Question: which of 11 crystals of space group I-4 has a band gap of 0.600 eV, within 0.050 eV? We calculate the band gap with PBE in the unnamed plane-wave code, one candidate at a time.

Each candidate with its mean atomic mass, which we already have:

```
candidate	mean atomic mass (u)
AlGaAg2S4	55.09
BeCdSn2P4	60.34
ZrGeSn2O8	44.11
AlGaAg2Te4	102.86
AlGaAg2Se4	78.54
KIn2AgS4	63.11
Si5GeC4	26.11
Ga2HgTe4	121.49
LiIn2CuS4	53.55
ZrSi5N8	24.55
SiGeSn4C4	62.36
```

Among crystals of space group I-4, a higher mean atomic mass has mostly gone with a smaller band gap in earlier results, so the search uses that.

Si5GeC4 first. Its band gap is 0.885 eV.

Above target. Next is LiIn2CuS4, with a higher mean atomic mass of 53.55 u. Result: 0.733 eV.

Join the last two results with a straight line and the target falls at a mean atomic mass near 77.56 u. We take AlGaAg2Se4, with 78.54 u, and get 0.647 eV.

This crystal meets the condition, and the search ends here.